# Matching a target density within a set of crystals of space group I4_1/amd

Among 14 crystals of space group I4_1/amd, we look for one with a density of 6.63 g/cm³, within 0.30 g/cm³, calculating the density with PET-OMAD-S in UPET for one candidate at a time. For guidance we list the known mean atomic mass of each candidate:

| candidate | mean atomic mass (u) |
|---|---|
| SrSi2 | 47.9 |
| TiAl2 | 33.9 |
| ScInN2 | 46.9 |
| AlAg | 67.4 |
| Ge2C | 52.4 |
| LiNiO2 | 24.4 |
| In | 114.8 |
| TiTaC2 | 63.2 |
| TiNbN2 | 42.2 |
| HfNbN2 | 74.9 |
| TaGaO4 | 52.4 |
| TaInO4 | 60.0 |
| TiAl | 37.4 |
| Si | 28.1 |

In earlier results for crystals of space group I4_1/amd, candidates with a higher mean atomic mass mostly also had a higher density, so we let the mean atomic mass steer the search. First in line is Si. Its density is 3.10 g/cm³. To bring the result up, we pick a crystal with a higher mean atomic mass, namely TaInO4 (60.0 u), and obtain 8.15 g/cm³. To bring the result down, we pick a crystal with a lower mean atomic mass, namely ScInN2 (46.9 u), and obtain 6.55 g/cm³. This is close enough to 6.63 g/cm³ to satisfy the tolerance, and we take this crystal as the result.